VASP 6.6.1 calculations with PBEsol guide the search. The target is a density of 5.194 g/cm³ for SrTiO3 (cubic perovskite), within 0.004 g/cm³. We vary the strain along [111] under uniaxial stress. Our data set gives results at -1.6, -0.8, 0, +0.8 and +1.6 % only.

The search starts at 0 %, with a result of 5.153 g/cm³. Physics points the way here: stretching a crystal usually lowers its density. With the value too low, we pick −0.8 %. The result is 5.174 g/cm³. The last two runs give a linear estimate of about −1.56 %. We choose −1.6 %, the closest setting, and find 5.195 g/cm³. This lies within the tolerance of the target, so the search ends.